Let's find which of 8 crystals of space group C2/m reaches a formation energy of -2.42 eV/atom, within 0.08 eV/atom. The formation energy of each candidate comes from PBEsol in VASP, one at a time. What we already know for every candidate is the mean atomic mass, listed here.

| candidate | mean atomic mass (u) |
|---|---|
| Li5TaO5 | 26.88 |
| Mg4SiSnO8 | 26.57 |
| TaNb3C4 | 63.46 |
| Zr2HfSn3N8 | 59.22 |
| SnPb5S6 | 112.26 |
| La4AlAgSn2 | 115.99 |
| Co3Pd2 | 77.93 |
| TaPt2Te2Se4 | 126.91 |

Among crystals of space group C2/m, a higher mean atomic mass has mostly gone with a higher formation energy in earlier results, so we can use the mean atomic mass as a guide.

The first candidate is SnPb5S6, which gives -0.53 eV/atom. The value is above the target, so we move to Li5TaO5, with its lower mean atomic mass of 26.88 u. It gives -2.41 eV/atom. That meets the target of -2.42 eV/atom within the tolerance, so this crystal is the answer. The search took two runs.